Looking among 12 crystals of two elements for a density of 4.913 g/cm³ within 0.200 g/cm³. Density is calculated for one candidate at a time, with PBE in the unnamed plane-wave code.

Mean atomic mass, already known, for each candidate:

| candidate | structure | mean atomic mass (u) |
|---|---|---|
| KZn2 | R-3m | 56.6 |
| SiO2 | I4/mmm | 20.0 |
| ZnW | Fd-3m | 124.6 |
| CrO2 | P6_3/mmc | 28.0 |
| La3N2 | Pm-3m | 88.9 |
| MgH2 | C222_1 | 8.8 |
| AlN | Pm-3m | 20.5 |
| Zr2B3 | Pm-3m | 43.0 |
| MoSi3 | I4/mmm | 45.1 |
| Ga2Cl3 | P-3m1 | 49.2 |
| CaB | P-3m1 | 25.4 |
| CsAs | WC type | 103.9 |

Among crystals of two elements, a higher mean atomic mass has mostly gone with a higher density in earlier results. The choice follows this. MgH2 first: 1.277 g/cm³. That is too low, so the next candidate has a higher mean atomic mass: MoSi3, with 45.1 u. It gives 5.417 g/cm³. Linear estimate from the last two results: mean atomic mass about 40.7 u. Closest remaining is Zr2B3, at 43.0 u, giving 4.738 g/cm³. This crystal lies within tolerance of the target, and the search is complete.